Which of 12 crystals that contain lutetium has a maximum zone-centre phonon frequency without LO shift of 611.8 cm⁻¹, within 20.0 cm⁻¹? We calculated the maximum zone-centre phonon frequency without LO shift with PET-OMat-S+D3(BJ) in UPET, one candidate at a time. Earlier calculations provide the mean nearest-neighbour distance for all candidates. The table lists them.

```
candidate,mean nearest-neighbour distance (Å)
LuTlPI (R3m),2.863
LuY2Ni3Sb3 (P3m1),2.684
Lu2SeS2 (P-3m1),2.547
Lu2O3 (R3m),2.146
LuTaO4 (R-3m),2.098
LuAgTeSe (R3m),2.864
LuCuSbI (P3m1),2.637
LuNiP (half-Heusler),2.501
LaLuO3 (P-6m2),2.287
LuCrO3 (Pnma),2.031
LuScCl6 (R3),2.508
Lu2PBrCl2 (P2/m),2.574
```

The choice of candidates followed a trend from earlier results for crystals that contain lutetium. In these, the maximum zone-centre phonon frequency without LO shift mostly falls as the mean nearest-neighbour distance rises.

LuAgTeSe was calculated first. It gives 152.2 cm⁻¹. The value is too low. The next candidate, LaLuO3, has a smaller mean nearest-neighbour distance of 2.287 Å and gives 619.4 cm⁻¹. The result lies within the tolerance. This crystal is the one sought for a target of 611.8 cm⁻¹, found after two runs.